Search of crystals that contain magnesium for a set value of effective electron mass

Among 9 crystals that contain magnesium, one with an effective electron mass of 0.237 mₑ is wanted, to within 0.020 mₑ. The effective electron mass is obtained for each candidate in turn with LDA, using VASP. All crystal structures were relaxed beforehand with r2SCAN.

Values of the band gap for all candidates, obtained in earlier calculations, are collected in the table below.

```
candidate	structure	band gap (eV)
MgInAsSe	R3m	0.43
MgHfO3	R-3	4.91
SrMgC4	Cmmm	1.78
Mg2SiGeO6	R3	4.82
CaMg2ZnCd2Se6	Cm	1.30
MgZn2Te2Se	Cm	0.79
CaMgSn2O6	R3	2.74
CaMg2ZnCd2S6	Cm	1.90
Mg2GeSnP4	I-4	1.40
```

Among crystals that contain magnesium, a larger band gap has mostly gone with a larger effective electron mass in earlier results, and the choice of candidates is guided by this.

First, Mg2SiGeO6 is calculated, giving an effective electron mass of 0.409 mₑ.

Too high, so the search moves to a smaller band gap. CaMgSn2O6, at 2.74 eV, yields 0.315 mₑ.

A linear estimate from the last two results places the target at a band gap of about 1.01 eV. The nearest remaining candidate is MgZn2Te2Se, at 0.79 eV, which yields 0.110 mₑ.

On a straight line through the two latest results, the target corresponds to a band gap of about 2.00 eV. Among the remaining candidates CaMg2ZnCd2S6 is nearest, with 1.90 eV. Its value is 0.204 mₑ.

The search ends here without a result. By the rule applied and the data gathered, the band gap of the wanted crystal ought to lie between 1.90 eV and 2.74 eV. No remaining candidate has a value in this window. The closest approach was 0.204 mₑ, for CaMg2ZnCd2S6.